Problem: which of 12 crystals that contain gallium has a minimum direct gap of 0.519 eV within 0.100 eV? The minimum direct gap is calculated one candidate at a time with LDA in CP2K. The geometries were taken from a prior relaxation with PBEsol. The mean atomic mass of each candidate, known beforehand, is given in the table.

\begin{tabular}{lrr}
\hline
candidate & structure & mean atomic mass (u) \\
\hline
Ga2InBiO6 & R3 & 56 \\
GaInP2 & R3m & 62 \\
GaFeO3 & R-3 & 35 \\
Al2Ga4SbAs4P & C2 & 65 \\
Al2Ga3Sb4As & Cm & 83 \\
Al2Ga3InN6 & P3m1 & 38 \\
Y2GaBN4 & P3m1 & 39 \\
Al5Ga2N7 & R3m & 27 \\
Al4GaInN6 & P3m1 & 31 \\
Al3Ga2BN6 & Cm & 26 \\
Al3Ga2In2P7 & I-4m2 & 48 \\
Y4AlGa3N8 & P3m1 & 44 \\
\hline
\end{tabular}

The choice is guided by earlier results for crystals that contain gallium, in which a higher mean atomic mass was mostly accompanied by a smaller minimum direct gap. Starting with Y2GaBN4, the calculated minimum direct gap is 1.171 eV. The result exceeds the target. The next candidate has a higher mean atomic mass: Al3Ga2In2P7 (48 u), giving 1.475 eV. Contrary to the guide, Al3Ga2In2P7 moves the result away from the target. The mean atomic mass is therefore not the only factor, and the search goes on. Since the value lies above the target, Al2Ga4SbAs4P is chosen for its higher mean atomic mass of 65 u. It yields 0.493 eV. This is the crystal sought. The search is complete after three runs.